At which strain along [110] under uniaxial stress does the minimum direct gap of SrSe (rock salt) reach 2.629 eV, within 0.007 eV? You answer this with PBEsol calculations in Quantum ESPRESSO 7.5. You can run the calculation only at -2.4, -1.6, -0.8 and 0 %.

At -2.4 %, the first calculation yields 2.477 eV. The first value is too low, and the setting behind it already lies at the edge of the range. The remaining candidates all lie on one side, and -1.6 % comes next. It yields 2.529 eV. A linear estimate from the last two runs points to about -0.06 %. You take the closest setting, 0 %, and get 2.627 eV. This lies within the tolerance, so the search stops.